Among 11 crystals of space group P-3m1 that contain phosphorus, we look for one with a density of 4.2 g/cm³, within 0.1 g/cm³. The density is calculated with PBEsol in VASP for one candidate after another.

Each candidate's mean atomic mass is already available. The table below collects these values.

| candidate | mean atomic mass (u) |
|---|---|
| Au3P | 155.5 |
| MgCd2P2 | 62.2 |
| CrMoP2 | 52.5 |
| SrCd2P2 | 74.9 |
| CaCd2P2 | 65.4 |
| Ba3P2S8 | 56.2 |
| NiMoP2 | 54.1 |
| ScTaP2 | 72.0 |
| CaZn2P2 | 46.6 |
| Ti4Al2PC | 36.1 |
| BaCd2P2 | 84.8 |

Earlier results for crystals of space group P-3m1 that contain phosphorus show that those with a higher mean atomic mass mostly have a higher density. We use this to guide the choice. Starting with BaCd2P2, we obtain 5.7 g/cm³. Too high, then, and so the next candidate should have a lower mean atomic mass. We take CaCd2P2 (65.4 u) and find 5.0 g/cm³. A straight line through the last two results puts the target at a mean atomic mass of about 43.2 u. Among the crystals left, CaZn2P2 comes nearest, with 46.6 u, and it gives 4.2 g/cm³. The search is finished, since this crystal comes close enough to 4.2 g/cm³. It took three runs.